At which strain along [110] under uniaxial stress does the density of states near the Fermi level of ZrHfCo4Si4 (P4/mmm) reach 0.462 states/eV per atom, within 0.005 states/eV per atom? This section answers the question with r2SCAN calculations in VASP 6.6.1. Calculations are available only at 0, +1.2, +2.4 and +3.6 %.

At 0 %, the starting point, the value is 0.447 states/eV per atom. A value that is too low at the extreme setting of the range leaves only one direction open. The search continued with +2.4 % and obtained 0.514 states/eV per atom. With the target bracketed by 0 % and +2.4 %, the next calculation uses +1.2 %, yielding 0.474 states/eV per atom. The search ends without a suitable setting. The target 0.462 states/eV per atom lies between the results for the neighbouring settings 0 % and +1.2 %, but neither falls within the tolerance. The closest is +1.2 %, with 0.474 states/eV per atom, and a straight line between the two results reaches the target at about +0.7 %.